To find the thickness of a hydrogen-capped film with (110) faces at which Sn (diamond) has an electron affinity of 3.875 eV, within 0.030 eV, a series of r2SCAN calculations was run in the unnamed code. Only the settings 4.7, 7.1, 9.5 and 11.8 Å were available for the runs.

A first calculation at 11.8 Å returns 4.046 eV. The opening run sat at one end of the available settings, and the value it produced was too high. The remaining candidates all lie on one side, so 7.1 Å comes next. Its result is 3.736 eV. The runs at 7.1 Å and 11.8 Å lie on either side of the target, so 9.5 Å is calculated next. This gives 3.872 eV. That value is close enough to the target of 3.875 eV, and no further runs are needed.